**Films with (001) faces: screening by electron affinity**

Target: an electron affinity of 3.643 eV ± 0.100 eV, sought among 14 films with (001) faces. Each candidate is a separate PBE calculation in CP2K 2026.2.

Previous calculations supply the band gap of each candidate, shown in the table that follows.

```
candidate      crystal structure                     film  band gap (eV)
NaH(001)               rock salt                    7.2 Å          3.354
PbCO3(001)                  Pnma                    4.3 Å          3.321
MgF2(001)                 rutile                   10.8 Å          6.093
Sc2AlN3(001)                   –  13 Å, Sc at the surface          0.175
NbAlO4(001)                 C2/m                   18.7 Å          3.192
BaZrS3(001)                 Pnma                   14.1 Å          1.028
SiGe2Sn(001)                C2/m         21.3 Å, H-capped          0.234
Hf3S2O4(001)                   –    8 Å, S at the surface          1.746
Si(001)                  diamond          9.6 Å, H-capped          1.494
SrI2(001)                   Pnma                    8.5 Å          2.267
NaTaO3(001)                 Pnma                    8.3 Å          2.275
AlN(001)               rock salt                    8.1 Å          3.559
ScTaO4(001)                 P2/c                    7.7 Å          3.073
SrLiSbS3(001)             P2_1/c                   12.1 Å          1.804
```

Earlier work on films with (001) faces suggests that their band gaps and electron affinities mostly move in opposite directions, a larger band gap going with a smaller electron affinity. That guided the selection here.

1. First candidate: PbCO3(001), 2.426 eV.
2. To bring the value up, a candidate with a smaller band gap is needed. SrLiSbS3(001), whose band gap is 1.804 eV, gives 3.264 eV.
3. Draw a straight line through the last two results. It reaches the target near a band gap of 1.118 eV. The closest remaining candidate is BaZrS3(001) (1.028 eV), and it gives 4.794 eV.
4. On a linear estimate the target corresponds to a band gap of about 1.612 eV. Among those left, Si(001) lies closest with 1.494 eV. Its result is 3.643 eV.

That matches 3.643 eV closely enough, so the search stops after four runs.